Which crystal has an electronic permittivity of 7.87, within 0.09? There are 16 crystals of space group C2/m that contain oxygen to choose from. We calculate the electronic permittivity for one at a time, with r2SCAN in the unnamed code. The table lists the band gap for each candidate. These values come from earlier calculations.

| candidate | band gap (eV) |
|---|---|
| AlGa2Ag3O6 | 1.4 |
| ThZr2O6 | 5.0 |
| Na2CO3 | 4.8 |
| Y2ScAg3O6 | 2.7 |
| MgAs2O6 | 3.3 |
| LaY2Cu3O6 | 2.9 |
| CaMg2Hg3O6 | 2.6 |
| Sr2Sb2S3O2 | 1.3 |
| NbGaO4 | 4.0 |
| Ca2MgHg3O6 | 2.7 |
| MgZn4O5 | 2.1 |
| YNbO4 | 3.8 |
| MgTa2O6 | 5.0 |
| WPb2O5 | 3.4 |
| MgSb2O6 | 2.1 |
| TiO2 | 3.2 |

What do earlier results tell us? For crystals of space group C2/m that contain oxygen, the electronic permittivity is mostly lower when the band gap is larger. We pick candidates with this in mind. The search begins with MgZn4O5, which gives 4.34. The value is below the target. The next candidate should have a smaller band gap. We take Sr2Sb2S3O2, whose band gap is 1.3 eV. The result is 7.85. With 7.85, Sr2Sb2S3O2 meets the target. The search is over after two runs.